Which of 14 crystals that contain aluminium has a Young's modulus of 31.3 GPa, within 6.0 GPa? We compute the Young's modulus one candidate at a time with SevenNet-l3i5 in SevenNet 0.13.0.

The mean nearest-neighbour distance of each candidate is known from earlier calculations and listed below.

| candidate | structure | mean nearest-neighbour distance (Å) |
|---|---|---|
| AlInCu2O4 | P-3m1 | 1.9122 |
| TiAlWMo | F-43m | 2.7313 |
| Al8Co3Ni5 | Pmmm | 2.4792 |
| TiAl3Ni3W | R3m | 2.4754 |
| TiAl6Co6 | P6/mmm | 2.4585 |
| Th2Al | I4/mcm | 3.1026 |
| Al3Ga5Te2Se2S4 | P1 | 2.3790 |
| CsAlS2 | C2/c | 2.6324 |
| Al5Cu3Ru2 | P4/mmm | 2.5531 |
| Sc2AlGa3N6 | C2/m | 2.0976 |
| Sc2AlInO6 | P-6m2 | 2.0145 |
| Sr2Li2AlSn | P6_3mc | 3.1151 |
| Al2Ga5BiO12 | R3 | 1.9540 |
| AlGaAu2O4 | P-3m1 | 2.0185 |

Among crystals that contain aluminium, a larger mean nearest-neighbour distance has mostly gone with a lower Young's modulus in earlier results. The choice follows this.

First up is AlInCu2O4: 129.5 GPa.

Too high. Next is Al8Co3Ni5, with the larger mean nearest-neighbour distance of 2.4792 Å, giving 142.8 GPa.

With Al8Co3Ni5, the value went the wrong way, which shows that the mean nearest-neighbour distance is not the only factor. We go on. Since the value is too high, we pick Sr2Li2AlSn with its larger mean nearest-neighbour distance (3.1151 Å) and obtain 34.1 GPa.

The target, 31.3 GPa, is met within tolerance, so the search ends with this crystal after three runs.